SnC (zinc blende): density controlled by share of Sn replaced by Si

We look for the share of Sn replaced by Si that brings the density of SnC (zinc blende) to 4.548 g/cm³, within 0.200 g/cm³, using PBEsol+D3(BJ) calculations in SIESTA. Only the settings 0, 25, 50, 75 and 100 % are available for runs.

Starting at 100 %, the result is 3.229 g/cm³. An extreme setting was tried first, and its value is too low. The search therefore moves to the remaining side, starting with 75 %, which yields 4.524 g/cm³. This lies within the tolerance of the target, so no further run is needed. Total: two runs.